Searching films that contain aluminium for a target ionisation energy

The aim was to find, among 13 films that contain aluminium, a crystal whose ionisation energy equals 5.42 eV to within 0.05 eV. Each candidate was calculated in turn using r2SCAN in VASP. Values of band gap for each candidate, taken from earlier calculations, are listed below.

| candidate | crystal structure | film | band gap (eV) |
|---|---|---|---|
| Al2Ga3As5(100) | I-4m2 | 6.0 Å | 0.55 |
| AlInCu2O4(10-10) | P-3m1 | 13.3 Å | 0.64 |
| Al2In2P3N(11-20) | P3m1 | 9.6 Å | 1.13 |
| AlIn4Sb5(010) | Cm | 9.1 Å | 1.06 |
| AlSb(110) | zinc blende | 11.0 Å | 0.82 |
| AlGa5N6(10-10) | P31m | 9.5 Å | 2.42 |
| Sc4AlN5(010) | Immm | 8.9 Å | 0.76 |
| AlGaS3(010) | Cc | 6.4 Å | 2.60 |
| AlInTl2Se4(100) | I-42m | 8.0 Å | 1.38 |
| Al3Ga2Sb5(100) | Imm2 | 8.7 Å | 0.96 |
| AlGa4InN6(010) | Cm | 14.7 Å | 2.10 |
| Al3In2P5(11-20) | R3m | 8.0 Å | 1.72 |
| AlIn2As3(100) | I-4m2 | 10.5 Å | 1.09 |

Earlier data for films that contain aluminium suggest that the band gap and the ionisation energy vary together: where the band gap is larger, the ionisation energy is mostly higher as well. The choice of candidates followed this pattern.

The initial candidate was AlIn2As3(100), whose ionisation energy came out at 5.20 eV. Since the value was too low, AlInTl2Se4(100) was calculated next, its band gap of 1.38 eV being larger. The result was 6.14 eV. Fitting a straight line to the last two results suggests a band gap of roughly 1.16 eV. Al2In2P3N(11-20), at 1.13 eV, is the closest of the candidates left and gave 5.45 eV. This crystal thus satisfies the target of 5.42 eV and concludes the search.